Task: find the share of N replaced by C at which the density of Ta3Nb4VN8 (Cm) reaches 10.28 g/cm³, within 0.04 g/cm³. Calculations use PBEsol in the unnamed code. The calculations cover 0, 25, 62.5, 75 and 100 %. No other settings are available.

We begin at 25 % and get 10.58 g/cm³. Too high. The direction is not yet known. A probe at 75 % gives 10.15 g/cm³. The last two points, joined by a straight line, hit the target near 60 %. Next run: 62.5 %. Result: 10.27 g/cm³. That meets the target of 10.28 g/cm³ within the tolerance. No further runs are needed.